Which of 11 crystals that contain tellurium has an effective hole mass of 0.627 mₑ, within 0.020 mₑ? The effective hole mass is calculated with PBEsol in SIESTA 5.4.2, one candidate at a time. Before these calculations, all structures were relaxed with a different method, PBE. Previous calculations supply the band gap for all candidates. They are collected in the following table.

```
candidate      structure  band gap (eV)
ZnCdTe2             Pmm2           0.75
Zn8TeSe3S4            Pm           0.76
Ca4TeCI2            C2/m           0.98
In2TeS            Pmn2_1           1.08
Mn2InCuTe4         I-42m           0.83
Al2Cu2TeSe3           C2           0.93
Zn7CdTeSe3S4          Pm           0.68
Zn4Cd4TeSe3S4         Pm           0.46
ZnCd7TeSe3S4          Pm           0.50
ZnCd4Te5            Imm2           0.61
SrAl4PbTe8          P422           1.44
```

The choice of candidate rests on a trend from earlier results for crystals that contain tellurium. Those with a larger band gap mostly show a larger effective hole mass.

Starting with Zn4Cd4TeSe3S4, the effective hole mass comes out as 0.240 mₑ. Below the target: the next choice is Zn7CdTeSe3S4, with a larger band gap of 0.68 eV, giving 0.287 mₑ. The value falls short of the target. A crystal with a larger band gap is next, Mn2InCuTe4 with 0.83 eV, and it gives 0.616 mₑ. This crystal is the one sought, and the search ends.